PBEsol calculations in Quantum ESPRESSO, one candidate at a time, seek a minimum direct gap of 0.783 eV (within 0.080 eV) among 12 crystals that contain tellurium.

Values of formation energy for the candidates, taken from earlier calculations:

```
candidate           formation energy (eV/atom)
Sr3Te2Se (P-6m2)                         -1.77
Zn5Te2Se3 (Imm2)                         -0.54
Hg3PbTe4 (Cm)                            -0.12
MgCd4Te3Se2 (R3m)                        -0.53
SnTe2O6 (Pa-3)                           -1.18
In2Te5 (I4/m)                            -0.19
Mg5TeSe4 (I-4m2)                         -1.12
Zn3Hg2Te5 (I-4m2)                        -0.27
Mg2Cd2TeSe3 (P3m1)                       -0.79
ZnCd2HgTe4 (P-4m2)                       -0.30
Zn5Te4Se (I-4)                           -0.44
Mg4Cd4Te7Se (P3m1)                       -0.62
```

In earlier results for crystals that contain tellurium, the minimum direct gap is mostly smaller where the formation energy is higher. Candidates are chosen accordingly.

For MgCd4Te3Se2, the first candidate, the minimum direct gap is 0.222 eV.

Too low, hence a lower formation energy. Mg2Cd2TeSe3, at -0.79 eV/atom, gives 0.875 eV.

A linear estimate from the last two results places the target near a formation energy of -0.75 eV/atom. The closest remaining candidate is Mg4Cd4Te7Se, at -0.62 eV/atom, giving 1.106 eV.

Contrary to the rule of thumb, the value for Mg4Cd4Te7Se departs from the target. Other factors than formation energy matter, and the search goes on. Since the value is too high, the search moves to a higher formation energy: Zn5Te2Se3 (-0.54 eV/atom), giving 0.777 eV.

The result is within the tolerance, and this crystal is the one sought.